Calculations with PBEsol in VASP are used to find the pressure that brings the density of Sr2HfTiO6 (P4/mmm) to 6.619 g/cm³, within 0.020 g/cm³. Calculations are available only at the following settings: 0, 3, 6, 9 and 12 GPa.

The search begins at 0 GPa, with a result of 6.463 g/cm³.

Because pressure raises the density and the value so far is too low, 6 GPa is the setting to try next. It gives 6.668 g/cm³.

Since the results at 0 GPa and 6 GPa bracket the target, a run at 3 GPa comes next and gives 6.568 g/cm³.

Neither 3 GPa nor 6 GPa gives a result within the tolerance, although the target of 6.619 g/cm³ lies between their results and no setting exists between them. The closer of the two is 6 GPa, with 6.668 g/cm³. Linear interpolation puts the target near 4.5 GPa.